Which of 8 crystals that contain mercury has a band gap of 1.518 eV, within 0.080 eV? The band gap is calculated for one candidate at a time, with mTASK in VASP. All calculations were performed on structures previously relaxed with r2SCAN. The mean atomic mass of each candidate is already known and is listed below.

```
candidate  structure  mean atomic mass (u)
Cd3HgS4        Pm-3m                    83
Mg3Hg2Te5      I-4m2                   111
HgCdTe2       Pmc2_1                   142
Cd3HgTe4        P3m1                   131
CdHgS2        P4/mmm                    94
Mg3Hg2Se5      I-4m2                    87
Mg3Hg2S5       I-4m2                    63
Cd2HgC3N6       C2/m                    45
```

In the earlier results for crystals that contain mercury, the band gap was mostly smaller for crystals whose mean atomic mass is higher. This trend guided the order in which candidates were examined.

HgCdTe2 is calculated first. A band gap of 0.782 eV is obtained. Since the value is too low, a candidate with a lower mean atomic mass is chosen. Mg3Hg2Te5 (111 u) gives 1.525 eV. The target of 1.518 eV is matched within the tolerance by this crystal, and the search was closed after two runs.